# Screening of point defects in crystals that contain magnesium for a specified change in volume per atom

The task is to find which of 10 point defects in crystals that contain magnesium has a change in volume per atom of -0.562 %, to within 0.100 %. The change in volume per atom is calculated for one candidate at a time with LDA in the unnamed code.

Earlier calculations give the following values of distance to the site's neighbours for the candidates.

```
candidate      crystal structure                                                                defect  mean distance to neighbours (Å)
Mg2TaPt3                  P4/mmm                                            Zn-doped, cell of 24 atoms                           2.7463
MgSc4Al2Cd                  R-3m                                            Li-doped, cell of 32 atoms                           2.8866
Mg4P2Se                   P4/mmm                                            Sb-doped, cell of 28 atoms                           2.7445
Mg5CdTe6                      C2                                            Sb-doped, cell of 36 atoms                           3.0129
Mg2ZnCd2HgTe6                 C2                                                              16.7% In                           2.8353
KMgP                        Cmme   Ba-doped, −4.5% biaxial strain in the (110) plane, cell of 24 atoms                           3.4760
Mg2SeS                      C2/m  P-doped, −2.4% biaxial strain in the (11-20) plane, cell of 36 atoms                           2.5824
MgSnTeS                      R3m                                            Se-doped, cell of 52 atoms                           2.7241
MgSiO3                       R-3                                            Sn-doped, cell of 70 atoms                           2.3132
Mg6CdO7                     R-3m                                                              4.76% Cl                           2.3613
```

For point defects in crystals that contain magnesium, previous results indicate that the change in volume per atom is mostly smaller where the distance to the site's neighbours is larger. The choice of the next candidate follows this trend.

1. Sn-doped MgSiO3 was calculated first and gives 2.557 %.
2. The value exceeds the target. We therefore moved to Li-doped MgSc4Al2Cd, whose distance to the site's neighbours is larger at 2.8866 Å, and obtained -0.497 %.

That identifies the crystal sought. The search is complete after two runs.